What biaxial strain in the (0001) plane gives In3Au2Sb (R3m) the density we want?

We want the biaxial strain in the (0001) plane at which In3Au2Sb (R3m) has a density of 9.867 g/cm³, to within 0.010 g/cm³, and we find it with PBEsol calculations in VASP. Only -1, 0, +1 and +2 % are available as settings for the runs.

The first run, at 0 %, gives 9.940 g/cm³. The value so far is too high. Since stretching a crystal usually lowers its density, the next setting to try is +2 %, which gives 9.807 g/cm³. The linear estimate from the last two runs is about +1.1 %. The nearest setting to that is +1 %, and the run there gives 9.866 g/cm³. This is close enough to the target of 9.867 g/cm³, and the search stops.

The following table gathers the runs from start to finish, in the order they were made.

```
strain (%)  density (g/cm³)
0                     9.940
2                     9.807
1                     9.866
```